The question for this entry: at which strain along [010] under uniaxial stress does the volume per atom of TaNb2CO2 (Cm) reach 11.545 Å³, within 0.004 Å³? We answer it with PET-OMat-S calculations in UPET. Calculations can be done at 0, +0.5, +1 and +1.5 %, and at no other setting.

We start at 0 % and get 11.463 Å³. The current result is too low. It helps to recall that stretching a crystal usually gives it more volume. Following that, we moved to +0.5 %, with a result of 11.490 Å³.

A straight line through the last two runs reaches the target at about +1.52 %. The nearest setting we can use is +1.5 %, and it gives 11.544 Å³. This is within the tolerance, and the search is complete after three runs.